## Mg2SiO4 (Pnma): volume per atom against strain along [100] under uniaxial stress

At which strain along [100] under uniaxial stress does the volume per atom of Mg2SiO4 (Pnma) reach 10.42 Å³, within 0.01 Å³? Calculations with rigid-ion Morse in LAMMPS answer this. The choice of setting is limited to -4.5, -3, -1.5 and 0 %.

The first run is at 0 %. It gives 10.58 Å³. The value so far is too high. We know that stretching a crystal usually gives it more volume. So the next setting is −3 %. It gives 10.42 Å³. This meets the target 10.42 Å³. No further runs are needed.